Among 12 crystals that contain boron, one with a maximum zone-centre phonon frequency without LO shift of 894.27 cm⁻¹, within 20.00 cm⁻¹, is sought. Calculations use GFN1-xTB in tblite, one candidate per run. Earlier calculations provide the following bulk moduli for the candidates.

| candidate | bulk modulus (GPa) |
|---|---|
| AlB5As2P4 (Cm) | 134 |
| B3PN2 (I-4m2) | 277 |
| B2PN (I-42d) | 243 |
| Al3BAs2P2 (Pm) | 80 |
| B3AsP2 (Pmm2) | 159 |
| In5BP6 (Cm) | 73 |
| GaB4P2N3 (R3m) | 191 |
| B5P3N2 (Imm2) | 220 |
| B3PN2 (Imm2) | 272 |
| FeB3N4 (P-6m2) | 125 |
| B6PN5 (R3) | 318 |
| InB3P4 (I-42m) | 120 |

Earlier results for crystals that contain boron mostly pair a higher bulk modulus with a higher maximum zone-centre phonon frequency without LO shift. The next candidate is chosen on that basis. Candidate one, B3PN2 (I-4m2), yields 988.89 cm⁻¹. B2PN follows, chosen for its lower bulk modulus of 243 GPa. Result: 896.51 cm⁻¹. The result lies within the tolerance, so the search stops at this crystal.